Finding the pressure that gives GaInSeS (P-6m2) a chosen mean nearest-neighbour distance

The task is to find the pressure at which GaInSeS (P-6m2) has a mean nearest-neighbour distance of 2.4766 Å. A deviation of 0.0020 Å is allowed. Each run uses PBE+D3(BJ) in GPAW. The calculations can be done only at 0, 2, 4 and 6 GPa.

We begin with 0 GPa. This gives 2.5113 Å. The last result was too high. The next step follows from the fact that pressure usually brings the atoms closer together. We therefore try 4 GPa. The run gives 2.4758 Å. This value is close enough to the target. No further runs are needed. The runs can be interpolated. Exactly 2.4766 Å then corresponds to about 3.91 GPa.